### Adjusting biaxial strain in the (010) plane to reach a set volume per atom for HfO2 (Pca2_1)

Question: at which biaxial strain in the (010) plane does the volume per atom of HfO2 (Pca2_1) reach 11.245 Å³, within 0.020 Å³? Answered by calculations with WC in SIESTA 5.4.2. Available settings for the runs: 0, +0.8, +1.6 and +2.4 %. No other values can be run.

First run at 0 %: 10.974 Å³. Value too low at this point. Because stretching a crystal usually gives it more volume, the correction points toward +0.8 %. Run at +0.8 %: 11.087 Å³. Straight-line estimate: +1.92 %. Next run at the nearest available setting, +1.6 %. Result 11.203 Å³. Same direction, further: run at +2.4 %, giving 11.321 Å³. The target 11.245 Å³ falls between the results of the neighbouring settings +1.6 % and +2.4 %. Neither is within tolerance. Best available: +1.6 %, 11.203 Å³. By linear interpolation the target would be reached near +1.88 %.

Each of the runs above appears in the following table, earliest first.

\begin{tabular}{lr}
\hline
strain (\%) & volume per atom (Å³) \\
\hline
0 & 10.974 \\
0.8 & 11.087 \\
1.6 & 11.203 \\
2.4 & 11.321 \\
\hline
\end{tabular}